Here we have 15 crystals with the cubic perovskite structure, and we want the one whose mean nearest-neighbour distance is 2.926 Å, give or take 0.030 Å. The mean nearest-neighbour distance of each candidate gets calculated with optB86b-vdW in VASP, one after the other. Already known for each candidate is its mean atomic mass, shown below.

```
candidate	mean atomic mass (u)
BaZrO3	55
BaTiO3	47
LaAlO3	43
PbTiO3	61
BaSnO3	61
CaTiO3	27
LiWO3	48
SrNbO3	46
SrHfO3	63
AgWO3	68
SrSnO3	51
NaWO3	51
CsInCl3	71
CsTlCl3	89
SrTiO3	37
```

Here is what guides the choice: among crystals with the cubic perovskite structure, a higher mean atomic mass mostly goes with a larger mean nearest-neighbour distance, going by earlier results. The first candidate is BaTiO3, and it gives 2.170 Å. Below the target. Next is CsTlCl3, whose mean atomic mass is higher at 89 u, giving 2.973 Å. The value is too high. A crystal with a lower mean atomic mass is taken next, CsInCl3 (71 u), and gives 2.920 Å. That matches 2.926 Å, so the search ends here after three runs.